The question is which share of In replaced by Al gives AgInTe2 (I-42d) a density of 5.441 g/cm³, with a tolerance of 0.030 g/cm³. PBE calculations in VASP settle it. The choice is limited to 0, 25, 50, 75 and 100 %, since calculations are possible at these settings and at no others.

A first run at 25 % yields 5.548 g/cm³.

Too high, but the direction is not yet clear from a single run. A second run at 50 % gives 5.425 g/cm³.

Since the result is within the tolerance, the search ends.

By interpolation between runs, the exact value 5.441 g/cm³ corresponds to about 46.7 %.